## Substitution energy across aluminium-doped crystals: locating a wanted value

We look for a crystal among 14 aluminium-doped crystals with a substitution energy of 1.564 eV, to within 0.100 eV. Each candidate is calculated separately, using r2SCAN in the unnamed plane-wave code.

The table below lists the distance to the site's neighbours of every candidate, as known from earlier calculations.

| candidate | crystal structure | defect | mean distance to neighbours (Å) |
|---|---|---|---|
| Mg3Zn2O5 | R-3m | Al-doped, cell of 40 atoms | 1.967 |
| Hf5Ge3 | P6_3/mcm | Al-doped, cell of 32 atoms | 2.917 |
| VZn3 | Cu3Au type | Al-doped, cell of 32 atoms | 2.680 |
| MgZnSn2O6 | R3 | Al-doped, cell of 40 atoms | 1.924 |
| Ru2B3 | P6_3/mmc | Al-doped, cell of 40 atoms | 2.324 |
| Ni2Pd2SiGe3 | Pm | Al-doped, cell of 32 atoms | 2.581 |
| Si7SnC8 | F-43m | Al-doped, cell of 32 atoms | 2.013 |
| ZrTiSi2 | Pmn2_1 | Al-doped, cell of 32 atoms | 2.691 |
| Pt2Bi2O7 | Fd-3m | Al-doped, cell of 44 atoms | 1.957 |
| MgPbTeSe | R3m | Al-doped, cell of 28 atoms | 2.967 |
| TiMoSi | Ima2 | Al-doped, cell of 24 atoms | 2.584 |
| Fe | fcc | Al-doped, cell of 27 atoms | 2.574 |
| GeSn6C5 | P3m1 | Al-doped, cell of 36 atoms | 1.941 |
| Nb3In | Pm-3n | Al-doped, cell of 32 atoms | 2.885 |

Earlier results for aluminium-doped crystals show that those with a larger distance to the site's neighbours mostly have a higher substitution energy. This guides which candidate to try next.

Our first calculation, for Al-doped Si7SnC8, gives a substitution energy of 1.404 eV. The result is below the target. We move to a crystal with a larger distance to the site's neighbours, Al-doped Ru2B3 at 2.324 Å, and obtain 1.540 eV. That settles it after two runs: this crystal is the one we were looking for.